# Finding the share of Bi replaced by Sb that gives GaInBiAs (R3m) a chosen volume per atom

The target is a volume per atom of 30.26 Å³ for GaInBiAs (R3m), within 0.09 Å³, and the variable to adjust is the share of Bi replaced by Sb. Each run was a calculation with PET-OMat-S in UPET 0.3.1. For this part of the report, the only settings that could be modelled were 0, 25, 50, 75 and 100 %.

The first run, at 100 %, gives 29.81 Å³. The first run used the setting at one end of the available range, and the value it gave was too low. This meant that only the settings on one side of it were left to try, so the next run used 50 %, which gave 30.66 Å³. The last two runs, joined by a straight line, point to about 74 %. At 75 %, the closest setting to that, the value is 30.23 Å³. The result is within the tolerance of the target, so the search finished after three runs.